The aim here is to find at which thickness of a film with (100) faces the mean nearest-neighbour distance of CaPdBN (P4/nmm) comes to 1.837 Å, within 0.001 Å. I answer this with PET-MAD-S 1.6 calculations in UPET. Calculations can be carried out only at the following settings: 5.6, 9.3, 13.1 and 16.8 Å.

I began at 5.6 Å and obtained 1.824 Å. My first run, at an end of the range of settings, fell short of the target. With every remaining setting on one side of it, I continued with 9.3 Å and obtained 1.833 Å. Since the change was in the right direction but too small, I pushed further, to 13.1 Å, and found 1.835 Å. The last step moved in the right direction but not far enough, so I went on to 16.8 Å, which gave 1.837 Å. The value at 16.8 Å, 1.837 Å, satisfies the target. This required four runs altogether.

The runs discussed so far are summarised below, in the order in which I made them.

| thickness (Å) | mean nearest-neighbour distance (Å) |
|---|---|
| 5.6 | 1.824 |
| 9.3 | 1.833 |
| 13.1 | 1.835 |
| 16.8 | 1.837 |